Goal: an electron affinity of 4.203 eV (tolerance 0.030 eV) among 9 films that contain copper. Method: LDA in CP2K, one candidate per run. Structural relaxation was done separately, with PBEsol, before these runs.

I start from the band gap of the candidates, which earlier calculations have already determined. The values are listed below.

| candidate | crystal structure | film | band gap (eV) |
|---|---|---|---|
| GaInCu2O4(11-20) | P-3m1 | 6.3 Å | 0.46 |
| ScIn2Cu3O6(010) | C2/m | 4.9 Å | 0.68 |
| Cu2O(111) | Pn-3m | 9.8 Å | 0.54 |
| InCuSe2(110) | I-42d | 4.1 Å | 1.28 |
| CuH(11-20) | wurtzite | 4.2 Å | 0.82 |
| AlInCu2O4(10-10) | P-3m1 | 13.3 Å | 0.33 |
| Cu2GeSe3(010) | Cc | 11.8 Å | 0.17 |
| GaCuSeS(010) | Cc | 3.8 Å | 1.95 |
| Cu2BrCl(010) | Pmc2_1 | 13.2 Å | 0.99 |

For films that contain copper, earlier results show that a larger band gap mostly goes with a smaller electron affinity, and I choose the next candidate on that basis.

I started with Cu2O(111) and obtained 4.723 eV.

To bring the value down, I picked InCuSe2(110), with a larger band gap (1.28 eV), and got 4.207 eV.

This is the crystal the search was meant to find, and no further candidates need checking.